At which biaxial strain in the (0001) plane does the mean nearest-neighbour distance of NiCuSe2 (P3m1) reach 2.3177 Å, within 0.0010 Å? Calculations with PBEsol in VASP answer this. Each candidate setting must come from this list: -2, -1, 0, +1 and +2 %.

A first calculation at 0 % yields 2.3206 Å.

The current value is too high. It is known that stretching a crystal usually moves its atoms apart, so the search shifts to -1 % and finds 2.3143 Å. The search ends without a match. Settings -1 % and 0 % sit next to each other and their results enclose the target of 2.3177 Å, but each falls outside the tolerance. The best available is 0 %, giving 2.3206 Å. Interpolating linearly between the two puts the target at roughly -0.5 %.